### Computational screening of crystals of space group P3m1 by minimum optical phonon frequency

One at a time, 10 crystals of space group P3m1 are calculated with PBE in GPAW 26.7.0 until one gives a minimum optical phonon frequency of 114.5 cm⁻¹ within 3.0 cm⁻¹.

The table below lists the volume per atom of each candidate, known from earlier calculations.

| candidate | volume per atom (Å³) |
|---|---|
| SiGe5 | 23.298 |
| Ge5Sn3 | 28.381 |
| Li3LaBiP | 21.232 |
| BaGaGeH | 21.875 |
| B2SbAs | 16.065 |
| MgPbTeSe | 37.463 |
| MoSi3C4 | 11.137 |
| Zn3HgSe4 | 25.182 |
| ZnBeS2 | 17.314 |
| Ga2BAs3 | 20.592 |

For crystals of space group P3m1, earlier results show that a larger volume per atom mostly goes with a lower minimum optical phonon frequency. This trend guides the choice of the next candidate.

1. For Zn3HgSe4, the first candidate, the calculated minimum optical phonon frequency is 25.6 cm⁻¹.
2. A smaller volume per atom is needed, and MoSi3C4 (11.137 Å³) is calculated next, returning 115.0 cm⁻¹.

This identifies the crystal sought, which concludes the search.